The density of SiC (wurtzite) as a function of pressure

A series of MEAM calculations in LAMMPS 22 Jul 2025 was undertaken to establish the pressure at which the density of SiC (wurtzite) lies within 0.004 g/cm³ of 3.271 g/cm³. Runs are possible at 0, 2, 4 and 6 GPa and at no other settings.

The initial run was made at 6 GPa and produced 3.298 g/cm³. Because pressure raises the density, a value that is too high indicates which side of the range to pursue. The run at 4 GPa was chosen on that basis and yields 3.271 g/cm³. This value agrees with the target of 3.271 g/cm³ within the tolerance, and the search ends here.